**Finding a crystal with a chosen ionisation energy among films with (11-20) faces**

We look for a crystal among 10 films with (11-20) faces whose ionisation energy is 5.534 eV, to within 0.060 eV. Each candidate is calculated in turn with r2SCAN+rVV10, using VASP. The geometries were taken from an earlier relaxation with PBEsol.

The table below gives the band gap of the candidates, as obtained in earlier calculations.

| candidate | crystal structure | film | band gap (eV) |
|---|---|---|---|
| Al3Ga2AsP4(11-20) | R3m | 5.8 Å | 0.61 |
| AlGaInAs3(11-20) | P3m1 | 6.2 Å | 0.55 |
| GeSnTeS(11-20) | R3m | 8.3 Å | 0.80 |
| Zn2SeS(11-20) | R3m | 3.9 Å | 3.10 |
| NiTeSe(11-20) | P3m1 | 3.7 Å | 0.15 |
| Sn2PbS3(11-20) | P-3m1 | 8.2 Å | 1.07 |
| Mg2PCl(11-20) | P-6m2 | 11.2 Å | 1.99 |
| MgZn2S3(11-20) | R3m | 7.7 Å | 3.40 |
| Ga2In2AsP2N(11-20) | – | 8 Å, N at the surface | 1.30 |
| Ge2SnSe2S(11-20) | P3m1 | 5.9 Å | 0.54 |

Since earlier results for films with (11-20) faces show that a larger band gap mostly goes with a higher ionisation energy, the band gap serves as a guide in this search.

We start with Ge2SnSe2S(11-20), which gives 4.656 eV. This is too low, so a crystal with a larger band gap is next: Mg2PCl(11-20), whose band gap is 1.99 eV. It gives 5.119 eV. A straight line through the last two results places the target at a band gap of about 3.29 eV. The closest remaining candidate is MgZn2S3(11-20) (3.40 eV), which gives 6.507 eV. Since the value is too high, the next candidate is Zn2SeS(11-20), with a smaller band gap of 3.10 eV. Its result is 6.166 eV. Taken together, the results and the search rule indicate that the wanted crystal should have a band gap in the range from 1.99 eV to 3.10 eV. None of the untried candidates has a band gap in this range, so the search stops here. Of all crystals computed, Mg2PCl(11-20) came closest, with 5.119 eV.